Which of the 9 crystals that contain chromium has a Young's modulus within 10 GPa of 182 GPa? I calculated the candidates in turn with PET-OMat-S, using UPET. The table below gives the mean nearest-neighbour distance of the candidates, taken from earlier calculations.

```
candidate     structure  mean nearest-neighbour distance (Å)
Ti2CrMo5N8         P3m1                                 2.13
Nb3CrC2N2            Cm                                 2.15
CrWMo2N4           P3m1                                 2.12
Mn3CrGe4             R3                                 2.44
ScCr2          P6_3/mmc                                 2.63
CrCo2ReP2        Pmn2_1                                 2.23
ZrTi2Cr2N5          R3m                                 2.11
Ta4Cr3RuN4         I4mm                                 2.11
NbCr2Al2MoC2       P3m1                                 2.20
```

Earlier results for crystals that contain chromium show that those with a larger mean nearest-neighbour distance mostly have a lower Young's modulus, and this is used to guide the choice of candidates.

1. The calculation for ScCr2, the first candidate, gives 84 GPa.
2. Since the result is below the target, I chose a crystal with a smaller mean nearest-neighbour distance, namely CrCo2ReP2 (2.23 Å), which gave 287 GPa.
3. A linear estimate from the last two results points to a mean nearest-neighbour distance near 2.44 Å. The closest remaining candidate is Mn3CrGe4, at 2.44 Å, which gives 206 GPa.

After three runs, the search has not found a suitable crystal. The results and the guiding rule place the wanted mean nearest-neighbour distance between 2.44 Å and 2.63 Å, yet no candidate left to try lies in that interval. The nearest value came from Mn3CrGe4, with 206 GPa.